A screen of crystals that contain iodine for a chosen elastic constant C12

Using UPET with PET-OMat-S+D3(BJ), we go through 11 crystals that contain iodine, one at a time, to find an elastic constant C12 of 11.71 GPa within 1.00 GPa. From earlier calculations we already know the formation energy of each candidate:

```
candidate  structure  formation energy (eV/atom)
CsRbSn2I6     P4/mmm                       −1.19
K3HI2         P4/mmm                       −1.13
ZrPI            P3m1                       −0.94
BiSbI6            R3                       −0.73
BiSbI6           R-3                       −0.73
HgICl          P-4m2                       −0.68
Mg2PI            R3m                       −0.68
ZrZnI6            R3                       −1.07
CdHg3I8        P-42m                       −0.64
Zn4P2IBr        P3m1                       −0.38
SnPbI6            R3                       −0.76
```

Among crystals that contain iodine, a higher formation energy has mostly gone with a higher elastic constant C12 in earlier results, which helps us decide what to try.

1. First up is Mg2PI. Its elastic constant C12 is 36.37 GPa.
2. With the result above the target, the next choice is CsRbSn2I6, which has a lower formation energy of −1.19 eV/atom. Its result is 4.93 GPa.
3. A linear estimate from the last two results points to a formation energy near −1.08 eV/atom. Among those left, ZrZnI6 is closest with −1.07 eV/atom, and its result is 12.81 GPa.
4. A straight line through the last two results puts the target at a formation energy of about −1.09 eV/atom. Of the crystals left, K3HI2 comes nearest, at −1.13 eV/atom, and gives 11.14 GPa.

With this result within the tolerance, we have found our crystal after four runs in total.